Setting the lattice parameter c of NbW2MoS8 (P3m1) by varying the pressure

Sought: the pressure that brings the lattice parameter c of NbW2MoS8 (P3m1) to 22.5287 Å, within 0.0300 Å. Each run uses GFN1-xTB in tblite. Runs are restricted to 0, 1, 2 and 4 GPa, and the search is confined to these settings.

Starting at 0 GPa, the result is 22.7371 Å. It is known that pressure usually shortens the lattice parameters. Because the current value is too high, the next run used 2 GPa and obtained 22.3699 Å. A linear estimate puts the target at roughly 1.1 GPa, so the next run is at 1 GPa, the closest setting. It gives 22.5360 Å. Since the result is within the tolerance, the search ends.